Selecting from films that contain iodine by electron affinity

Aim: among 8 films that contain iodine, find one with an electron affinity of 0.784 eV, within 0.100 eV. Candidates are calculated one by one with PBE0@PBE in GPAW 26.7.0. All structures had been relaxed with PBEsol prior to the calculations.

Candidates and their band gap from prior calculations:

| candidate | crystal structure | film | band gap (eV) |
|---|---|---|---|
| InI(010) | Cmcm | 6.2 Å | 3.256 |
| Cd2PI(11-20) | P3m1 | 10.9 Å | 2.431 |
| CsI3(010) | Pnma | 13.6 Å | 3.409 |
| AgAuI2(11-20) | R3m | 4.6 Å | 3.257 |
| AgI(110) | rock salt | 12.7 Å | 2.587 |
| Zn2PI(11-20) | P3m1 | 6.0 Å | 3.590 |
| CsI(110) | CsCl type | 19.1 Å | 5.197 |
| Cs3I2Br(100) | Cmmm | 12.6 Å | 5.045 |

For films that contain iodine, band gap and electron affinity have mostly moved in opposite directions in earlier results: a larger band gap, a smaller electron affinity. Candidates are picked accordingly.

The first candidate, Cd2PI(11-20), gives 3.368 eV.

Since the value is above the target, CsI(110) follows, with its larger band gap of 5.197 eV. It gives 0.835 eV.

That matches the target within tolerance. The search ends with this crystal.